# Data for AlGa2N3 (P3m1): band gap against shear strain between [1-100] and [0001]

Sought: the shear strain between [1-100] and [0001] that gives AlGa2N3 (P3m1) a band gap of 1.967 eV, within 0.009 eV. All runs were made with PBE in VASP 6.6.1. No settings other than 0, +2.25, +4.5 and +6.75 % were considered in the calculations.

The value obtained in the first run, at 0 %, is 2.148 eV. A value that was too high was obtained in the first run, which used one of the two extreme settings. The remaining candidates all lay on one side, and +2.25 % was taken next. The result was 2.116 eV. The last step did not go far enough, although in the right direction. The next run is made at +4.5 %, yielding 2.054 eV. The target is estimated at about +7.7 % by a straight line through the two latest runs. The nearest setting that can be used is +6.75 %, and it gives 1.973 eV. This value lies within the tolerance, so the search was concluded after four runs.